For Zr2TiGeO8 (Cm), the pressure is sought at which the density comes to 5.03 g/cm³ (within 0.03 g/cm³). Calculations with r2SCAN in VASP were used for this. Apart from 0, 5, 10, 15 and 20 GPa, no settings are accessible to the runs.

A first calculation was made at 0 GPa, giving 4.52 g/cm³. The value so far is too low. Since pressure raises the density, the next run uses 10 GPa, which gives 4.79 g/cm³. The linear estimate based on the last two points is about 18.9 GPa. Since 20 GPa is the nearest setting that can be used, it was run next and yields 5.03 g/cm³. The result is close enough to the target of 5.03 g/cm³, and three runs were needed in total.

Each of the runs discussed above is collected in the table that follows, ordered as they were run.

| pressure (GPa) | density (g/cm³) |
|---|---|
| 0 | 4.52 |
| 10 | 4.79 |
| 20 | 5.03 |